The question here is which of 8 crystals that contain beryllium has a band gap of 1.61 eV, within 0.06 eV. The band gap is calculated with PBE in GPAW 26.7.0, for one candidate at a time. Before these calculations were made, the structures had been relaxed with a different method, LDA. Each candidate's mean atomic mass is known beforehand, as the following table shows.

| candidate | structure | mean atomic mass (u) |
|---|---|---|
| MnZn6Be6FeCo2 | I-42m | 42.19 |
| MgBe2P2 | P-3m1 | 20.86 |
| Zn3BeCd4O8 | Pm | 48.92 |
| Be3Cu | C2/m | 22.65 |
| Zn3Be3FeCo | P-4m2 | 42.24 |
| Zn3BeCd4S8 | Pm | 56.95 |
| BeAl | WC type | 18.00 |
| Be2Cd2SeS3 | Pmm2 | 52.25 |

The candidates are chosen with a rule drawn from earlier results for crystals that contain beryllium, in which those with a higher mean atomic mass have mostly shown a larger band gap.

1. The first candidate is MgBe2P2, whose band gap comes out as 1.01 eV.
2. As the last result is too low, we move to MnZn6Be6FeCo2, whose mean atomic mass is higher at 42.19 u, and obtain 0.00 eV.
3. The result for MnZn6Be6FeCo2 has moved away from the target, against the rule of thumb, so the mean atomic mass cannot be all that counts. The search nevertheless goes on. Since the result falls short of the target, we turn to a higher mean atomic mass and take Zn3BeCd4S8, with 56.95 u, which gives 1.71 eV.
4. A linear estimate through the last two points gives a mean atomic mass of about 56.09 u for the target. The remaining candidate closest to this is Be2Cd2SeS3, with 52.25 u, and the calculation gives 1.58 eV.

This time the target is met: Be2Cd2SeS3 gives 1.58 eV, found after four runs.